Calculations with PET-OMAD-S in UPET are used to answer one question: at which strain along [001] under uniaxial stress does Al (fcc) reach a uniaxial stress of 1.51 GPa, within 0.20 GPa? Not every setting can be computed. The runs are limited to -2, -1, +1 and +2 %.

Our first run is at −1 %. It yields −0.85 GPa. Here the result is too low. Since more stretching needs more tensile stress, we can tell where to look rather than guess. The next run uses +2 %, and it yields 1.57 GPa. We are now within the tolerance, and the search is complete. If we interpolate between the runs, 1.51 GPa is reached exactly at roughly +1.93 %.